The question for this entry: at which share of Pd replaced by Pt does the lattice parameter c of CoPdO2 (R-3m) reach 17.7523 Å, within 0.0030 Å? We answer it with PBEsol calculations in SIESTA. Runs are possible only at 0, 33.3, 66.7 and 100 %.

A first calculation at 33.3 % yields 17.7248 Å. Below target. To learn which way the value moves, we run at 66.7 % as well and obtain 17.7514 Å. The result lies within the tolerance, and we stop the search at this point.